Among 13 films that contain boron, which one has an electron affinity of 2.293 eV, within 0.100 eV? To answer this, we calculate the electron affinity with HSE06@PBE in GPAW, one candidate after another. Each structure had first been relaxed with a different method, PBE.

Each candidate's band gap is available from earlier calculations. These values appear in the table that follows.

```
candidate,crystal structure,film,band gap (eV)
InBSbP(11-20),P3m1,5.9 Å,0.764
Al3B3SbN5(11-20),–,"9 Å, Sb at the surface",1.903
GaBAs2(11-20),R3m,14.9 Å,0.768
YInB2N4(010),Cm,5.8 Å,1.887
B2SbAs(11-20),R3m,7.2 Å,1.073
BN(10-10),wurtzite,19.9 Å,5.266
AlBAs2(11-20),R3m,16.7 Å,0.931
LiBO2(110),I-42d,4.5 Å,6.664
CsNa2BO3(100),Pmmn,5.9 Å,3.175
B3SbP2(11-20),P3m1,8.5 Å,0.811
AlGaB2N4(11-20),P3m1,7.2 Å,3.287
Al5B5P2N8(11-20),–,"7 Å, P at the surface",2.782
AlB2N3(010),Cm,5.3 Å,3.744
```

The choice is guided by a trend. For films that contain boron, those with a larger band gap mostly show a smaller electron affinity. The starting candidate is BN(10-10). The value obtained is 1.989 eV. This is too low. The next candidate should have a smaller band gap. We take AlB2N3(010), with a band gap of 3.744 eV. It gives 2.362 eV. This is the crystal we were looking for.